# A crystal with a set ionisation energy, sought among films that contain zinc

A search is made among 9 films that contain zinc for an ionisation energy of 5.77 eV, within 0.06 eV. One candidate at a time is calculated, with PBEsol in Quantum ESPRESSO. Relaxation of the structures was done earlier, with PBE, a different method. The candidates and their band gap, taken from earlier calculations:

| candidate | crystal structure | film | band gap (eV) |
|---|---|---|---|
| ZnGeN2(100) | Pna2_1 | 13.8 Å | 1.0 |
| CdZnS2(11-20) | P3m1 | 8.0 Å | 2.0 |
| Mg2ZnCdO4(110) | P4mm | 11.1 Å | 0.9 |
| Li2ZnCdP2(11-20) | R3m | 6.3 Å | 0.9 |
| CaZn2As2(10-11) | P-3m1 | 9.7 Å | 0.7 |
| ZnCdTe2(11-20) | P3m1 | 9.0 Å | 1.7 |
| MgZnO2(11-20) | R3m | 8.2 Å | 1.8 |
| ZnSnO3(10-11) | R-3 | 8.8 Å | 1.2 |
| ZnHg2Te3(010) | Imm2 | 13.8 Å | 0.5 |

Previous results for films that contain zinc indicate that a larger band gap mostly comes with a higher ionisation energy. Candidates were chosen with this in mind. A first calculation, for ZnCdTe2(11-20), gives 5.43 eV. Since the last value falls short of the target, a candidate with a larger band gap is chosen. CdZnS2(11-20) (2.0 eV) gives 6.16 eV. Linear estimate: a band gap of about 1.8 eV. Nearest remaining candidate: MgZnO2(11-20), at 1.8 eV. Result: 5.60 eV. The search ends without a match. From the results so far and the rule of the search, the wanted crystal should have a band gap between 1.8 eV and 2.0 eV, but none of the untried candidates falls in that range. The closest result was that of MgZnO2(11-20), at 5.60 eV.